At which share of Ge replaced by Se does the gap between filled and empty levels of GeO2 (rutile) reach 3.5 eV, give or take 0.2 eV? Calculations with HSE06 in VASP can answer that. The choice is limited to the settings that can actually be calculated, namely 0, 6.25, 12.5 and 25 %.

A first calculation at 25 % yields 2.6 eV. The opening run sat at one end of the range of settings, and its value was too low. With only one direction left to explore, we move to 6.25 %, which produces 3.0 eV.

The value is heading toward the target but falls short, so we push on to 0 %, which gives 3.9 eV. The search ends without a match. Settings 0 % and 6.25 % sit next to each other and bracket the target of 3.5 eV, but both results miss it by more than the tolerance. Of the two, 0 % comes closer, with 3.9 eV. Drawing a straight line between them puts the target at roughly 2.8 %.